## A target defect formation energy among carbon interstitials in crystals that contain germanium

Calculations with PET-MAD-S 1.6 in UPET are made one candidate at a time, to find which of 8 carbon interstitials in crystals that contain germanium has a defect formation energy of 3.384 eV, within 0.100 eV. The table below lists the maximum shift of a host atom of each candidate, taken from earlier calculations.

| candidate | crystal structure | defect | max. shift of a host atom (Å) |
|---|---|---|---|
| GeSn4C3 | R3m | C interstitial, cell of 33 atoms | 1.84 |
| W3Si5Ge | Cm | C interstitial, cell of 28 atoms | 0.21 |
| Si4GeC3 | Amm2 | C interstitial, cell of 49 atoms | 0.92 |
| Ge7C | P3m1 | C interstitial, cell of 33 atoms | 0.74 |
| Nb3Ge | Pm-3n | C interstitial, cell of 33 atoms | 0.54 |
| MoSiGe | I4mm | C interstitial, cell of 28 atoms | 0.21 |
| Mo3Ge | Pm-3n | C interstitial, cell of 33 atoms | 0.51 |
| TaGe2 | P6_222 | C interstitial, cell of 28 atoms | 0.28 |

For carbon interstitials in crystals that contain germanium, earlier calculations suggest that the defect formation energy is mostly lower when the maximum shift of a host atom is larger. The choice of candidates follows that trend. The search starts with the C interstitial in Nb3Ge, which gives 1.177 eV. To bring the value up, a crystal with a smaller maximum shift of a host atom is chosen: the C interstitial in MoSiGe, at 0.21 Å. It gives 3.761 eV. Joining the last two results with a straight line points to a maximum shift of a host atom of roughly 0.26 Å. That makes the C interstitial in TaGe2, with 0.28 Å, the next choice. It returns 3.330 eV. This is the crystal the search was looking for, found after three runs.